### The biaxial strain in the (001) plane at which Zn2TeS (P-4m2) reaches a target band gap

This section records a search for the biaxial strain in the (001) plane that brings the band gap of Zn2TeS (P-4m2) to 0.91 eV, with a tolerance of 0.01 eV. All runs use PBEsol in VASP. Calculations are available only at the following settings: -1.5, 0, +1.5 and +3 %.

The first run, at 0 %, gives 0.89 eV.

That falls short of the target, but one point alone does not indicate which way to go. A second run at +3 % gives 0.95 eV.

A linear estimate based on the last two runs gives about +1.0 %. Taking the nearest available setting, +1.5 %, the result is 0.92 eV.

This value is acceptable, being within the tolerance, and the search concludes with three runs in all.